Task: among 11 crystals that contain hafnium, identify one whose density is 5.9 g/cm³ to within 0.3 g/cm³. The density is obtained with PBEsol calculations in VASP, one crystal at a time. Each candidate's mean atomic mass is already available and is listed here.

```
candidate,structure,mean atomic mass (u)
Ca2HfGeO6,P4/mmm,42.7
BaHfZn2,P4/mmm,111.6
Hf3Ti2MoN6,Pm,67.6
HfTiNbN3,I4mm,60.2
ScHfSn,P4/nmm,114.1
HfTa3,Cmmm,180.3
Zr2HfSnO8,Pmm2,50.6
Hf4CN2,I4/mmm,107.7
LiHf2FeO6,Amm2,51.6
Zr3Hf5N8,Cm,79.9
HfAg2PbO4,P-3m1,83.2
```

In earlier results for crystals that contain hafnium, the mean atomic mass and density mostly rise together, a higher mean atomic mass going with a higher density. This shapes the choice. We begin with HfTa3, which gives 16.2 g/cm³. Too high, so Zr2HfSnO8 is tried next, with its lower mean atomic mass of 50.6 u. Result: 7.5 g/cm³. Too high. We therefore take Ca2HfGeO6, whose mean atomic mass is lower (42.7 u), and obtain 5.9 g/cm³. The result agrees with the target of 5.9 g/cm³ within the tolerance, so this is the crystal sought.